At which biaxial strain in the (100) plane does the band gap of AlGa5In2N8 (Cm) reach 0.76 eV, within 0.01 eV? Calculations with PBE in SIESTA answer this. Only the settings 0, +1.5, +3 and +4.5 % are available for the runs, so the answer has to be one of these.

At 0 %, the first calculation gives 1.03 eV.
Next comes +1.5 %, which gives 0.99 eV. It is chosen because the first run, made at the extreme setting, gave a value that was too high, so only settings on the opposite side are left to try.
The direction was right, the step too short. A run at +4.5 %, further in the same direction, gives 0.76 eV.
This is within the tolerance of the target, so the search ends here.